### Picking out one of the crystals of space group Fmm2 by its band gap

The task is to pick, from 9 crystals of space group Fmm2, one with a band gap of 1.71 eV, allowing 0.05 eV either way. The band gap of each candidate is calculated with HSE06 in the unnamed code, one at a time. The structures themselves come from an earlier relaxation with r2SCAN, not from the method used for the properties. The mean atomic mass is already known for every candidate and is listed in the table below.

| candidate | mean atomic mass (u) |
|---|---|
| Zn2AlAgS2O2 | 45.22 |
| TiZnCu2Se2S2 | 57.80 |
| SiSn3 | 96.05 |
| Sc7AlN8 | 28.36 |
| Si3Sn | 50.74 |
| VPdPt | 117.48 |
| Pd7RhMo | 104.87 |
| Hg2Pb2TeSe3 | 147.51 |
| Hg2Pb2Te3Se | 159.67 |

To choose among the candidates, we relied on a trend seen in earlier results for crystals of space group Fmm2: a higher mean atomic mass mostly goes with a smaller band gap.

1. We start with Pd7RhMo. Its band gap is 0.00 eV.
2. This is too low, so we next take a crystal with a lower mean atomic mass: Sc7AlN8, whose mean atomic mass is 28.36 u. It gives 1.68 eV.

This crystal is therefore the one we set out to find, with 1.71 eV as the target, and no further candidates needed checking.